### Finding the biaxial strain in its plane at which HfS2 (single layer) reaches a target mean nearest-neighbour distance

For HfS2 (single layer), I determine with PBEsol calculations in ABINIT the biaxial strain in its plane at which the mean nearest-neighbour distance comes to 2.534 Å within 0.001 Å. Only the settings 0, +0.75, +1.5 and +2.25 % could be computed, so the answer has to be chosen from among them.

The initial run at 0 % gives a value of 2.529 Å. At this point my result was too low. It is known that stretching a crystal usually moves its atoms apart, so the next setting I chose was +0.75 %, and it yielded 2.535 Å. This matches the target of 2.534 Å within the tolerance, so I stopped the search after two runs. Interpolated between the runs, the exact value of 2.534 Å lies at about +0.625 %.